# Which of the crystals that contain magnesium has the band gap we are after

The question was which of 10 crystals that contain magnesium has a band gap of 3.197 eV, within 0.100 eV. I calculated the band gap one candidate at a time with LDA in GPAW. The crystal structures were relaxed with PBEsol before these calculations.

Each candidate's mean atomic mass was known in advance:

| candidate | mean atomic mass (u) |
|---|---|
| Ca2MgSe3 (Immm) | 56.90 |
| Na2Mg2SbAs (Pmma) | 48.55 |
| MgZrBi2 (R-3m) | 133.37 |
| Mg2Zn2CdTe5 (Pm) | 92.98 |
| MgZnGeO4 (Imma) | 32.33 |
| MgZn2S3 (I-4m2) | 41.87 |
| MgCu2 (cubic Laves) | 50.47 |
| Mg2ZnCdO4 (Cm) | 36.30 |
| Mg2SeS (R3m) | 39.91 |
| MgS (P6_3mc) | 28.18 |

The guide here was a trend from earlier results for crystals that contain magnesium, in which a higher mean atomic mass mostly comes with a smaller band gap.

Starting with MgZrBi2, I got a band gap of 0.000 eV.

Since the result was too low, I moved to a crystal with a lower mean atomic mass, Mg2SeS (39.91 u), and got 2.495 eV.

The value was below the target. Going to a lower mean atomic mass meant MgS, at 28.18 u, which gave 3.210 eV.

Since this is within the tolerance, this crystal is the answer, found after three runs.